### Finding a target effective electron mass among crystals of three elements

Which of 12 crystals of three elements has an effective electron mass of 0.37 mₑ, within 0.01 mₑ? The effective electron mass is calculated for one candidate at a time with GLLB-SC in GPAW. Structure relaxation was done separately, with PBEsol, before these calculations. Previously calculated band gap for each candidate:

| candidate | band gap (eV) |
|---|---|
| AlGa3O6 (Cm) | 5.2 |
| GeSnO4 (I4_1/a) | 3.2 |
| SrSiN2 (Cmce) | 5.2 |
| Sr2ZnN2 (I4/mmm) | 2.4 |
| Mg3AsP (P3m1) | 2.4 |
| SiSnC2 (R3m) | 1.9 |
| Ga2AsP (Cm) | 1.7 |
| Sr4TeS3 (Pm-3m) | 4.2 |
| K2SeBr6 (Fm-3m) | 2.9 |
| Mg2ZnO3 (Immm) | 5.2 |
| ZnCd2F6 (Immm) | 6.2 |
| SrMgF4 (P4/nmm) | 11.5 |

Earlier results for crystals of three elements show that those with a larger band gap mostly have a larger effective electron mass. This guides the choice. For SiSnC2, the first candidate, the effective electron mass comes out as 0.33 mₑ. The value is below the target, so K2SeBr6 comes next. Its band gap, 2.9 eV, is larger, and its result is 0.37 mₑ. The target value 0.37 mₑ is met by this crystal, and the search stops.